The question here is at which biaxial strain in the (0001) plane the volume per atom of SrBiAsO6 (P312) reaches 14.042 Å³, within 0.040 Å³. We answer it with r2SCAN calculations in the unnamed plane-wave code. Calculations are possible at -2.4, -1.2, 0, +1.2 and +2.4 %, and at no other settings.

Running at 0 % first, we obtain 14.233 Å³.

The current result is too high. It is known that stretching a crystal usually gives it more volume, so the search continues with -1.2 %. This gives 14.052 Å³. This meets the target within the tolerance. The search took two runs in total.